### Finding the pressure that gives SrSnS3 (R3m) a chosen change in volume per atom

The aim is to find the pressure at which SrSnS3 (R3m) has a change in volume per atom of −2.7 %, within 0.3 %. The runs were made with rev-vdW-DF2 in CP2K. Calculations can be run only at the settings 1.5, 3, 4.5 and 6 GPa, so the answer has to be taken from among these values.

The search starts at 4.5 GPa, with a result of −7.1 %. With the result too low and only one point so far, a second run at 3 GPa is needed. It yields −5.0 %. Drawing a straight line through the two latest points puts the target at roughly 1.4 GPa. At 1.5 GPa, the nearest available setting, the result is −2.7 %. The target, −2.7 %, is reached within the tolerance, so the search ends.